From 14 crystals that contain magnesium, a crystal is to be identified whose band gap is 5.303 eV, within 0.200 eV. The band gap is obtained one candidate at a time from TPSS calculations in VASP 6.6.1. Prior to the calculations, each crystal structure had been relaxed with PBEsol. The candidates are listed below together with their known mean atomic mass.

| candidate | mean atomic mass (u) |
|---|---|
| MgCu3O4 (P4/mmm) | 34.87 |
| MgZn2Se3 (I-4m2) | 65.33 |
| CaMgC2O6 (R-3) | 18.44 |
| Mg2GeH2O5 (Imm2) | 20.33 |
| MgSiO3 (C2/m) | 20.08 |
| MgZnO2 (P3m1) | 30.42 |
| MgZn2CdO4 (Ima2) | 41.43 |
| MgCdGeSnO6 (R3) | 42.40 |
| Mg3HgTe2S2 (Cm) | 74.10 |
| Sr2MgWO6 (P4/mbm) | 47.94 |
| MgTiSe3 (R-3) | 61.82 |
| Mg2CdCu3P4 (P-42m) | 47.56 |
| MgTiO3 (R-3) | 24.03 |
| MgTiS3 (R-3) | 33.67 |

The choice is guided by earlier results for crystals that contain magnesium: where the mean atomic mass is higher, the band gap mostly takes a smaller value.

The first crystal calculated is MgZn2Se3, with a result of 1.904 eV. As the value falls short of the target, the next candidate should have a lower mean atomic mass. This is MgTiS3, at 33.67 u, which gives 0.881 eV. The result for MgTiS3 moved away from the target, contrary to the rule of thumb. The mean atomic mass is therefore not all that determines the result. The search continues. As the value falls short of the target, the next candidate should have a lower mean atomic mass. This is CaMgC2O6, at 18.44 u, which gives 5.359 eV. The search is thus complete: this crystal meets the requirement within the tolerance.